We searched 8 crystals that contain strontium for one with an elastic constant C11 of 120.47 GPa, within 3.00 GPa, computing the elastic constant C11 of each candidate in turn with GAM in VASP.

The table below lists the mean nearest-neighbour distance of each candidate, as known from earlier calculations.

| candidate | structure | mean nearest-neighbour distance (Å) |
|---|---|---|
| SrIrAs | P6_3/mmc | 2.753 |
| SrB2C2 | I4/mcm | 1.820 |
| SrCa2Se3 | P-3m1 | 3.060 |
| SrCa2SbN | P4/mmm | 2.715 |
| SrCa2AsN | P4/mmm | 2.659 |
| SrCa2Te3 | P-3m1 | 3.288 |
| SrCa2S3 | P-3m1 | 2.913 |
| Sr2Au2AsP | P-6m2 | 2.850 |

For crystals that contain strontium, earlier results show a lower elastic constant C11 mostly where the mean nearest-neighbour distance is larger, so this trend guides the search.

Starting with SrB2C2, we obtain 381.19 GPa. The result exceeds the target, so the next choice was SrCa2S3, with its larger mean nearest-neighbour distance of 2.913 Å. It gives 98.17 GPa. A linear estimate from the last two results points to a mean nearest-neighbour distance of about 2.827 Å. Among those left, Sr2Au2AsP (2.850 Å) is closest, with a result of 112.61 GPa. The value is below the target, and the next candidate therefore has a smaller mean nearest-neighbour distance. For SrIrAs, with 2.753 Å, the result is 149.33 GPa. Taken together, the results so far and the rule guiding the search place the wanted crystal at a mean nearest-neighbour distance between 2.753 Å and 2.850 Å, but none of the remaining untried candidates falls in that range. The closest result was that of Sr2Au2AsP, at 112.61 GPa, so the search ends here after four runs without a match.